The task is to find the biaxial strain in the (0001) plane at which the volume per atom of Mg2ZnO3 (P-3m1) reaches 9.252 Å³, within 0.020 Å³. PBEsol calculations in Quantum ESPRESSO 7.5 provide the answer. The available runs cover -2.4, -1.6, -0.8 and 0 % and no settings in between.

The search begins at 0 %, which gives 9.466 Å³. The current result is too high, and stretching a crystal usually gives it more volume. The search therefore tries -1.6 % next and obtains 9.247 Å³. That result meets the tolerance, and the search ends after two runs.